## Biaxial strain in the (100) plane as a control on the density of NiSi (Pnma)

Using PBE in GPAW, we searched for the biaxial strain in the (100) plane giving a density of 5.950 g/cm³ for NiSi (Pnma), to within 0.005 g/cm³. Only the settings -1.5, -1, -0.5 and 0 % were accessible to the calculations.

At 0 %, the first result was 5.878 g/cm³.

Because stretching a crystal usually lowers its density, and the value so far was too low, we moved to -0.5 %. It gave 5.913 g/cm³.

Following a straight line through the previous two runs to about -1.03 %, we ran at the nearest setting, -1 %, and obtained 5.948 g/cm³.

It was within the tolerance, so the search stopped there.